Calculations with PET-OMAD-S (UPET) are used to find the share of N replaced by O that brings the lattice parameter c of TaNb2N3 (P-6m2) to 8.656 Å, within 0.004 Å. Calculations are available only at the following settings: 0, 3.7, 8.33 and 16.67 %.

At 0 %, the initial calculation yields 8.582 Å. With the first result, obtained at the end of the range, lying below the target, the remaining candidates all lie on one side. 3.7 % follows and yields 8.589 Å. The target is not yet reached, though the direction is correct. At 8.33 % the result is 8.599 Å. The step went the right way but fell short. A run further on, at 16.67 %, yields 8.656 Å. This agrees with the target within the tolerance. The search ends after four runs.

The table below lists every run in the sequence in which it was carried out.

```
share replaced (%)  c (Å)
0                   8.582
3.7                 8.589
8.33                8.599
16.67               8.656
```